Adjustment of strain along [110] under uniaxial stress to reach a specified volume per atom for TiAl3 (Cu3Au type)

The strain along [110] under uniaxial stress required for the volume per atom of TiAl3 (Cu3Au type) to reach 15.295 Å³, within a tolerance of 0.010 Å³, is located by a series of HSE06 runs in VASP. The search was confined to the discrete settings -3, -2, -1 and 0 %.

The search is started at -3 %, where 15.198 Å³ is obtained. The value obtained so far was too low. Since stretching a crystal usually gives it more volume, the search was moved to -1 %, where 15.383 Å³ was obtained. A linear estimate from the last two runs places the target near -2.0 %, so the closest available setting, -2 %, is used next and yields 15.299 Å³. With this value, the target of 15.295 Å³ is reached within the tolerance after three runs, and the search was stopped.